Using SevenNet-l3i5 in SevenNet 0.13.0, I searched for the share of As replaced by Sb at which CdSiAs2 (I-42d) has a lattice parameter c of 11.078 Å, within 0.050 Å. Runs were only possible at 0, 25, 50, 75 and 100 %, so the answer is limited to those points.

At 25 %, the first calculation comes out at 11.337 Å.

That is too high, and one run doesn't show which way to go, so the second run is at 0 %. It gives 11.088 Å.

Close enough: the result is within tolerance, and two runs were needed in total.